At which shear strain between [001] and [110] does the minimum direct gap of NaNbO3 (P4mm) reach 4.40 eV, within 0.02 eV? This is answered with HSE06 calculations in VASP 6.6.1. Calculations can be carried out only at the following settings: 0, +1.8, +3.6 and +5.4 %.

The search starts at 0 %, which gives 4.08 eV. With the first run at the end of the available range and its result too low, all remaining candidates lie on one side. +1.8 % is tried next and gives 4.30 eV. A run further on, at +3.6 %, follows because the last step went the right way but stopped short. It gives 4.39 eV. That result lies within the tolerance, so the search stops here after three runs.